At which strain along [1-100] under uniaxial stress does the transverse strain of InAs (wurtzite) reach −0.384 %, within 0.070 %? We answer this with GFN1-xTB calculations in tblite. In this exercise, calculations are limited to -2, -1, +1 and +2 %.

At +2 %, the first calculation gives −0.705 %. At this point the result is too low, and a crystal that is stretched in one direction usually shrinks across it. The search therefore continues with +1 %, which yields −0.351 %. This is within the tolerance, so the search ends here.